**Target electron affinity for CdS (wurtzite): a search over thickness of a film with (10-10) faces**

This workflow looks for the thickness of a film with (10-10) faces that brings the electron affinity of CdS (wurtzite) to 4.42 eV, allowing a deviation of 0.04 eV, and answers the question with r2SCAN calculations in GPAW 26.7.0. Calculations are limited to a fixed set of settings, namely 3.6, 7.1, 10.7 and 14.3 Å.

Starting at 3.6 Å, the workflow obtains 3.60 eV. With the starting setting at the edge of what is available and its result below the target, the search can only proceed in one direction. It moves to 7.1 Å, where the calculation returns 4.20 eV. The value approached the target but did not reach it, so the next run is made further along, at 14.3 Å, giving 4.44 eV. With this, the target of 4.42 eV is met within the tolerance, and no further runs are needed.